The aim was to find the share of In replaced by Pd at which the density of In2Au (antifluorite) reached 9.9 g/cm³, within 0.1 g/cm³. This was determined by calculations with HSE06 in the unnamed plane-wave code. The calculations were restricted to 0, 12.5, 50, 87.5 and 100 %, and no other settings were available.

The search began at 87.5 %, where the result was 11.7 g/cm³. The value was above the target. To establish the direction of change, a second run was made at 100 %, and it gave 11.8 g/cm³. The direction of the last step was wrong. A run on the other side, at 50 %, gave 11.0 g/cm³. The direction of the last step was correct, but the target had not yet been reached. A run at 12.5 % gave 10.2 g/cm³. Since the last step had not gone far enough, the next run was made beyond it, at 0 %, yielding 9.9 g/cm³. As this was within the tolerance, the search stopped at that point.